Matching a target surface energy among films with (11-20) faces

Calculations with PET-OMAD-S, run in UPET 0.3.1, are made one candidate at a time to find which of 14 films with (11-20) faces reaches a surface energy of 0.465 J/m², within 0.050 J/m². Earlier calculations give the mean nearest-neighbour distance for every candidate, as shown in the table.

```
candidate,crystal structure,film,mean nearest-neighbour distance (Å)
ScGaN2(11-20),R-3m,4.6 Å,2.05
GeSnPb3C3(11-20),P3m1,5.9 Å,2.12
Na4TlBrCl4(11-20),R-3m,4.1 Å,2.68
BaSi2(11-20),CdI2 type,8.2 Å,2.73
Al2GaP2N(11-20),P3m1,5.5 Å,2.10
GaBP2(11-20),P3m1,3.5 Å,1.96
GaCuO2(11-20),P6_3/mmc,7.6 Å,1.85
ZnSiSb2(11-20),R3m,4.3 Å,2.52
Ga2SbAs(11-20),R3m,8.3 Å,2.49
ScAlN2(11-20),P3m1,8.3 Å,1.90
AlGaSbP(11-20),R3m,8.2 Å,2.42
CaZrBi2(11-20),R-3m,8.6 Å,2.94
Al2InAs3(11-20),P3m1,4.2 Å,2.45
B2SbAs(11-20),R3m,5.3 Å,2.01
```

Earlier results for films with (11-20) faces show that those with a larger mean nearest-neighbour distance mostly have a lower surface energy. This guides the choice of candidates.

1. For ScAlN2(11-20), the first candidate, the calculated surface energy is 1.520 J/m².
2. To bring the value down, the search moves to a larger mean nearest-neighbour distance. With 2.52 Å, ZnSiSb2(11-20) is chosen, and it gives 0.456 J/m².

This is the crystal that was sought, and no further candidates need to be checked.